Setting the lattice parameter b of Li5BrCl4 (Immm) by varying the pressure

We determine the pressure at which Li5BrCl4 (Immm) has a lattice parameter b of 4.95 Å. The tolerance is 0.02 Å. Calculations use PET-OMAD-S as implemented in UPET. Calculations are available only at 0, 2.5, 5, 7.5 and 10 GPa.

We start at 0 GPa. This gives 5.15 Å.

The current result is too high. It is known that pressure usually shortens the lattice parameters. This points to 2.5 GPa, which yields 5.04 Å.

A straight line through the last two runs reaches the target near 4.5 GPa. The nearest available setting is 5 GPa. It gives 4.95 Å.

The target, 4.95 Å, is thus met within the tolerance. In total the search took three runs.